# Band gap as a selection criterion for crystals that contain zinc

This entry seeks a crystal with a band gap of 3.40 eV, within 0.20 eV, among 11 crystals that contain zinc. Each candidate is calculated in turn with evGW@r2SCAN, using VASP. The crystal structures had previously been relaxed with r2SCAN. Each candidate's mean atomic mass, known beforehand, is given in the table below.

```
candidate  structure  mean atomic mass (u)
MgZnSe2          R3m                    62
ZnO        rock salt                    41
HfZnO3           R-3                    58
ZnAlAsSe         R3m                    62
ZnSiO3           R-3                    28
ZnSnO3           R-3                    46
ZnCdSeS         Pmm2                    72
ZnBeSe2       Pmn2_1                    58
MgZnO2           R3m                    30
ZnHgSe2       Pmn2_1                   106
Mg2ZnCdO4       P3m1                    36
```

Among crystals that contain zinc, a higher mean atomic mass has mostly gone with a smaller band gap in earlier results, and the choice is guided by this. The first calculation, for ZnSnO3, yields 4.04 eV. With the result above the target, HfZnO3 follows, having a mean atomic mass of 58 u, which is higher. Its result is 6.47 eV. With HfZnO3, the search moves away from the target despite the rule of thumb, indicating that more than the mean atomic mass matters. With the result above the target, ZnHgSe2 follows, having a mean atomic mass of 106 u, which is higher. Its result is 0.63 eV. With the result below the target, ZnCdSeS follows, having a mean atomic mass of 72 u, which is lower. Its result is 2.37 eV. The result falls short of the target. The next candidate is therefore MgZnSe2, whose mean atomic mass is lower at 62 u, and it yields 3.49 eV. As the value meets the target of 3.40 eV within the tolerance, the search ends with this crystal.